## Finding the pressure at which ZnCdTe2 (R3m) reaches the wanted lattice parameter a

This report tracks a search for the pressure that brings the lattice parameter a of ZnCdTe2 (R3m) to 4.44 Å within 0.01 Å, using PBE in GPAW. The available settings are limited to 0, 0.5, 1 and 2 GPa.

The first result, at 0.5 GPa, is 4.49 Å. It is known that pressure usually shortens the lattice parameters. With the value too high, the next setting is 1 GPa, and it gives 4.47 Å. A straight line through the last two runs reaches the target at about 1.75 GPa. The nearest available setting, 2 GPa, gives 4.43 Å. That lies within tolerance of the target of 4.44 Å. The search ends after three runs.